### A screen of films that contain mercury by ionisation energy

The target is an ionisation energy of 5.79 eV, within 0.02 eV. There are 10 films that contain mercury to choose from. Candidates are calculated one by one, using LDA in SIESTA.

For each candidate, the mean nearest-neighbour distance has already been calculated. The values are collected below.

```
candidate,crystal structure,film,mean nearest-neighbour distance (Å)
HgSe(110),zinc blende,4.3 Å,2.57
Hg2AsI(11-20),R3m,6.7 Å,2.62
CdHgS2(11-20),R3m,8.3 Å,2.46
Zn2CdHg3Te6(010),Cm,20.1 Å,2.68
ZnHg2Te2Se(100),Imm2,6.6 Å,2.62
Zn3Hg2F10(001),–,"8 Å, Hg at the surface",2.00
Hg3TeSe2(110),–,"7 Å, Se at the surface",2.69
HgTe(110),–,"7 Å, Te at the surface",2.78
Hg3TeS2(110),–,"7 Å, S at the surface",2.62
ZnHgTeSe(11-20),P3m1,4.3 Å,2.49
```

Earlier results for films that contain mercury show a trend. Those with a larger mean nearest-neighbour distance mostly have a lower ionisation energy. This guides the choice.

1. The first calculation is for HgTe(110). It gives an ionisation energy of 5.26 eV.
2. The value is too low. The next crystal, ZnHgTeSe(11-20), has a smaller mean nearest-neighbour distance: 2.49 Å. It gives 5.73 eV.
3. A straight line through the last two results puts the target at a mean nearest-neighbour distance of about 2.45 Å. Among the crystals left, CdHgS2(11-20) comes nearest, at 2.46 Å. It gives 5.83 eV.

In all, three runs were made. None of them gave the wanted crystal. By the rule that guided the search, its mean nearest-neighbour distance should be between 2.46 Å and 2.49 Å. No untried candidate has a mean nearest-neighbour distance in that range. The closest value, 5.83 eV, was found for CdHgS2(11-20).